Our question concerns ZrPtSe2S2 (single layer): which biaxial strain in its plane yields a film height of 3.29 Å within 0.01 Å? We proceed by running PBEsol calculations in GPAW. Calculations are available only at -0.75, 0, +0.75 and +1.5 %, so the answer has to be one of these settings.

Starting at 0 %, we find 3.27 Å. The result lies below the target, and the direction is not yet known, so we add a run at -0.75 %. It gives 3.29 Å. The result is therefore acceptable and no further runs are needed.